### Setting the mean nearest-neighbour distance of MnAs2O6 (P-31m) by adjusting the strain along [11-20] under uniaxial stress

At what strain along [11-20] under uniaxial stress does MnAs2O6 (P-31m) get a mean nearest-neighbour distance of 1.8905 Å, within 0.0008 Å? Calculations with SevenNet-0 in SevenNet 0.13.0 answer that. The available runs are at -2.4, -1.6, -0.8 and 0 %, and computing at any other setting was not possible.

First try: 0 %, which gives 1.9077 Å.
Here the physics helps: stretching a crystal usually moves its atoms apart. With the current value too high, the search moves to −1.6 %, giving 1.8964 Å.
Drawing a straight line through the last two points puts the target near −2.44 %. At −2.4 %, the closest setting available, the result is 1.8910 Å.
Close enough: the result is within tolerance, and three runs were needed in total.